The question here concerns GaAs (zinc blende): for what pressure is its change in volume per atom equal to −2.47 %, within 0.09 %? I address it with r2SCAN, as implemented in GPAW. The available data are limited to the settings 0.5, 1, 1.5 and 2 GPa.

At 0.5 GPa, the starting point, the result is −0.66 %. I began at one end of the range of settings, and the result there was too high. All remaining candidates lie on the opposite side, so the second run uses 1 GPa. It gives −1.30 %. On a linear estimate from the last two runs, the target lies at about 1.91 GPa. The next run was therefore at 2 GPa, which is as close as the settings allow, and it gives −2.50 %. With this result inside the tolerance, no further runs are needed. The search took three runs.